# Finding the share of Pd replaced by Ni that gives Ti5Pd3Si8 (Pm) the wanted lattice parameter c

For Ti5Pd3Si8 (Pm), we search for the share of Pd replaced by Ni that gives a lattice parameter c of 9.89 Å, within 0.02 Å. Each run uses MACE-MPA-0 in MACE 0.3.16. The workflow accepts only 0, 33.3, 66.7 and 100 % as settings, so the answer has to come from this list.

Our first run uses 66.7 % and returns 9.71 Å. This is too low, and one run does not show which way to go, so we try 100 % next. It gives 9.50 Å. A straight line through the last two runs reaches the target at about 38 %. The nearest available setting is 33.3 %, which gives 9.86 Å. The direction is right but the step falls short. A run at 0 % gives 9.94 Å. We find no setting that hits 9.89 Å. The results for 0 % and 33.3 % sit on either side of it, both outside the tolerance. Of the two, 33.3 % is closer, with 9.86 Å. A straight line through both results crosses 9.89 Å near 21 %.